# Selection of a crystal with a target formation energy from crystals that contain lanthanum

Among 10 crystals that contain lanthanum, the one with a formation energy of -2.88 eV/atom, within 0.07 eV/atom, is sought. The formation energy is calculated with PBE in SIESTA 5.4.2 for one candidate at a time.

For all candidates, the mean atomic mass is available in advance, as listed below.

| candidate | mean atomic mass (u) |
|---|---|
| LaPb2PS6 (C2/m) | 78 |
| La3AlGa2O9 (P-3m1) | 48 |
| La2Sn (P6_3/mmc) | 132 |
| La2MoN2O2 (P-6m2) | 62 |
| Ba2LaInCu2O7 (Pmm2) | 59 |
| Sr2LaIrO6 (R-3) | 60 |
| LaCd2Ge2 (P-3m1) | 102 |
| LaNiIrAs2 (P4/nmm) | 108 |
| BaLaBi (Imm2) | 162 |
| LaPt5 (P6/mmm) | 186 |

For crystals that contain lanthanum, it is known from earlier results that a higher mean atomic mass is mostly accompanied by a higher formation energy. This trend is used to select the next candidate.

For LaCd2Ge2, the first candidate, the calculated formation energy is -0.35 eV/atom. A lower mean atomic mass is sought in the next candidate because the last result lies above the target. This leads to La3AlGa2O9, with 48 u, which gives -2.89 eV/atom. The search ends here, since this crystal reaches the target of -2.88 eV/atom within the tolerance after two runs.